# Films that contain phosphorus: selection by ionisation energy

Among 10 films that contain phosphorus, we look for one with an ionisation energy of 5.12 eV ± 0.08 eV. Candidates are calculated one by one with PBE in GPAW 26.7.0. Known band gaps of the candidates, from earlier calculations:

| candidate | crystal structure | film | band gap (eV) |
|---|---|---|---|
| Mg2PBr(11-20) | R3m | 4.2 Å | 1.8 |
| K4ZnP2(11-20) | R-3m | 11.3 Å | 0.6 |
| YPbPSe(110) | P4/mmm | 8.9 Å | 0.1 |
| AlGa2AsP2(11-20) | P3m1 | 7.8 Å | 1.3 |
| Al2InP3(100) | Cmc2_1 | 12.0 Å | 1.8 |
| Al3SbAsP(010) | Imm2 | 4.1 Å | 1.4 |
| Li4CdP2(11-20) | R-3m | 4.4 Å | 1.4 |
| Al2SbP(11-20) | R3m | 8.3 Å | 0.9 |
| CaHfPN(11-20) | R3m | 7.0 Å | 0.9 |
| Al3As2P(010) | Imm2 | 12.0 Å | 1.1 |

The choice uses a trend from earlier results for films that contain phosphorus: where the band gap is larger, the ionisation energy is mostly higher.

First candidate: YPbPSe(110), with 3.44 eV. Since the value is too low, the next candidate has a larger band gap: Al2SbP(11-20), with 0.9 eV. Result: 5.13 eV. That is the crystal we were looking for, found after two runs.